Which of 12 films with (110) faces has an ionisation energy of 7.6 eV, within 0.2 eV? We calculate the ionisation energy one candidate at a time with HSE06@PBE in GPAW. Structural relaxation was done separately, with PBE. We start from the band gap of the candidates, as found in earlier calculations.

```
candidate      crystal structure              film  band gap (eV)
Ba3ZnP2S(110)             P4/mmm             6.6 Å          1.498
RbAu(110)              CsCl type            14.8 Å          0.972
LiInTe2(110)               I-42d             4.6 Å          2.367
GeSiC2(110)                I-42d   6.4 Å, H-capped          3.510
SiS2(110)                  I-42d             8.0 Å          3.466
NaCl(110)              rock salt             4.0 Å          5.774
AlSb(110)            zinc blende            19.8 Å          1.264
CsTlICl(110)                P4mm             3.5 Å          3.631
AlN(110)             zinc blende             6.2 Å          3.707
YNbO4(110)                  C2/c             9.6 Å          5.416
In2Ge2O7(110)               C2/m            16.0 Å          3.179
SiC(110)             zinc blende  10.9 Å, H-capped          2.763
```

Since earlier results for films with (110) faces mostly pair a larger band gap with a higher ionisation energy, we choose candidates accordingly.

Starting with YNbO4(110), we obtain an ionisation energy of 6.6 eV.

Since the value falls short, we try NaCl(110), whose band gap is larger at 5.774 eV. It gives 7.6 eV.

This crystal is the one we were looking for, and the search ends here after two runs.